We search 11 crystals of four elements for a band gap of 1.366 eV within 0.070 eV, computing one candidate at a time with r2SCAN+D3(BJ) in VASP 6.6.1. You start from structures that were already relaxed with PBEsol.

Here is the known mean atomic mass of each candidate.

| candidate | structure | mean atomic mass (u) |
|---|---|---|
| Mg2ZnCdO4 | Amm2 | 36 |
| Al2In3SbAs4 | Cm | 82 |
| BaSnNCl | R3m | 76 |
| Cs2AgBiCl6 | P4/mmm | 80 |
| Al4Ga3In3Sb10 | Pm | 94 |
| Cd6Te2SeS3 | P3m1 | 92 |
| Cs2SnPbCl6 | P4/mmm | 80 |
| Cs2CuSbF6 | P4/mmm | 57 |
| SrCaSn2O6 | Amm2 | 46 |
| ZnCd5Se4S2 | P3m1 | 84 |
| Al2GaAsP2 | Cm | 43 |

We pick candidates with a simple rule that holds for crystals of four elements: a higher mean atomic mass usually comes with a smaller band gap. You start with Cd6Te2SeS3, which gives 0.289 eV. The value is too low. Next is BaSnNCl, whose mean atomic mass of 76 u is lower, and the result is 1.766 eV. Too high, so you choose ZnCd5Se4S2, whose mean atomic mass is higher at 84 u. The calculation gives 1.177 eV. Too low, so you choose Cs2SnPbCl6, whose mean atomic mass is lower at 80 u. The calculation gives 1.379 eV. The value is close enough to 1.366 eV, so this crystal is the answer.